## Identifying a crystal with a given shear modulus among crystals that contain oxygen

The aim was to find, among 12 crystals that contain oxygen, a crystal whose shear modulus equals 41.9 GPa to within 2.0 GPa. Each candidate was calculated in turn using SevenNet-l3i5 in SevenNet 0.13.0.

The formation energy of each candidate, as obtained in earlier calculations, appears in the table below.

```
candidate          structure  formation energy (eV/atom)
MgHf2O5                 Cmcm                     −3.3316
Sc3AlO6                  R32                     −3.3517
GeC3O8                    C2                     −1.0089
GeO2                P4_12_12                     −1.6139
HfZnO3                    Cm                     −2.5352
Y3Al4GaO12                R3                     −3.0158
TiSiO4                P6_3mc                     −2.9056
KNaTaNbO6                 R3                     −2.5342
CaTaO3      cubic perovskite                     −2.7625
LiAu3O2                 R-3m                     −0.4713
Ba3Ti2NbO9             P-3m1                     −2.9900
TiSnPb2O6               Pmm2                     −1.8398
```

The selection relied on a trend seen in earlier results for crystals that contain oxygen, in which a higher formation energy usually accompanies a lower shear modulus. The search started with Y3Al4GaO12, yielding 86.9 GPa. With the result above the target, the search moved to GeO2, whose formation energy is higher at −1.6139 eV/atom, and obtained 23.6 GPa. Fitting a straight line to the last two results suggests a formation energy of roughly −2.0192 eV/atom. TiSnPb2O6, at −1.8398 eV/atom, is the closest of the candidates left and gave 25.1 GPa. The result lies below the target. The next candidate, KNaTaNbO6, has a lower formation energy (−2.5342 eV/atom) and gave 29.2 GPa. To raise the value, a candidate with a lower formation energy was selected. Ba3Ti2NbO9, with −2.9900 eV/atom, gave 81.6 GPa. Joining the last two results by a straight line gives a formation energy of approximately −2.6447 eV/atom for the target. The candidate nearest to this, HfZnO3 (−2.5352 eV/atom), returned 42.3 GPa. As the value lies within the tolerance, this is the crystal sought, found after six runs.